Among 12 crystals that contain nickel, we look for an elastic constant C11 of 247.7 GPa within 6.0 GPa. Candidates are run one after another, with PET-OMat-S in UPET.

We already have the volume per atom of every candidate from earlier calculations. The table shows them.

```
candidate             volume per atom (Å³)
NiCuAg4Sn2 (P-4m2)                   17.44
CoNiSi2Ge2 (R3m)                     14.15
Cs2ZrNi3F12 (R-3m)                   17.09
Ti2Ni (antifluorite)                 16.64
BaNi2SiGe (I4mm)                     20.00
MnFe5Co2Ni2 (P4/mmm)                 11.36
Sc2FeNiO6 (R3)                       10.99
Al4NiIrRu2 (R-3m)                    13.18
Zn2Ni6C (Fm-3m)                      10.80
FeCoNiPb (F-43m)                     14.26
Li2NiAg4Pt (R-3m)                    15.51
InNi4 (P-6m2)                        13.12
```

We use a trend from earlier results for crystals that contain nickel: where the volume per atom is larger, the elastic constant C11 is mostly lower.

For Li2NiAg4Pt, the first candidate, the elastic constant C11 is 140.6 GPa. Below target. MnFe5Co2Ni2 has a smaller volume per atom, 11.36 Å³, and gives 139.9 GPa. MnFe5Co2Ni2 does not follow the rule of thumb and lands further off. The volume per atom is not the whole story. We go on. Since the result is too low, the next candidate has a smaller volume per atom: Zn2Ni6C, at 10.80 Å³, giving 258.6 GPa. Fitting a straight line to the last two results points to about 10.85 Å³ in volume per atom. Among those left, Sc2FeNiO6 is nearest with 10.99 Å³. Its result is 247.0 GPa. This is the crystal we wanted. We stop here.